At which share of Cd replaced by Zn does CdSe (wurtzite) attain a maximum zone-centre vibration frequency of 201.26 cm⁻¹, within 3.00 cm⁻¹? The question was addressed by a series of PET-OMAD-S calculations in UPET 0.3.1. The runs are restricted to the settings 0, 25, 50, 75 and 100 %.

An initial calculation at 100 % resulted in 215.69 cm⁻¹. The first run was made at the extreme end of the available settings, and its result was too high. Only settings on one side therefore remain, and 75 % was taken next. It gave 214.19 cm⁻¹.

Since the target was approached but not reached, the setting was taken further to 50 %, where 208.49 cm⁻¹ was obtained. Joining the last two results by a straight line puts the target at roughly 18 %. At 25 %, the nearest available setting, the result was 195.60 cm⁻¹. It was found that 201.26 cm⁻¹ falls between the results for 25 % and 50 %, which are neighbouring settings, while neither result is within the tolerance. The search was therefore ended without a match. 25 % is the closest, at 195.60 cm⁻¹. A linear estimate places the target at about 36 %.